**Which of the films that contain gallium has the wanted ionisation energy?**

To find which of 13 films that contain gallium has an ionisation energy of 4.8 eV within 0.1 eV, we run PBE calculations in GPAW 26.7.0, one candidate at a time.

From earlier calculations, we have the following values of mean nearest-neighbour distance for the candidates.

```
candidate         crystal structure    film  mean nearest-neighbour distance (Å)
Ga3InAs4(010)                    Cm  10.4 Å                                2.501
GaSb(10-10)                wurtzite   7.6 Å                                2.649
AlGa3Bi2As2(010)                 Cm   4.3 Å                                2.528
GaAs(110)               zinc blende   8.1 Å                                2.479
Al2GaAs3(100)                  Imm2  10.2 Å                                2.469
GaAlAs2(100)                 Pmn2_1   4.1 Å                                2.429
Ga2SbAs(11-20)                  R3m   6.3 Å                                2.539
AlGaS3(001)                    C2/m  20.6 Å                                2.309
GaInS3(11-20)                   R3c   6.4 Å                                2.355
AlGaInAs3(010)                 Imm2   8.3 Å                                2.508
GaCuAsBr(11-20)                 R3m   4.1 Å                                2.364
NbGaC2(10-10)                P6_3mc  14.9 Å                                1.999
Al2GaSbAs2(010)                  Cm   6.3 Å                                2.510
```

Among films that contain gallium, earlier results indicate that the mean nearest-neighbour distance and the ionisation energy tend to move in opposite directions. This is used to guide the choice. The first candidate is GaSb(10-10), with an ionisation energy of 4.6 eV. That is too low, so we turn to a crystal with a smaller mean nearest-neighbour distance: Ga2SbAs(11-20), whose mean nearest-neighbour distance is 2.539 Å. It gives 4.8 eV. This crystal fits the target of 4.8 eV, which ends the search.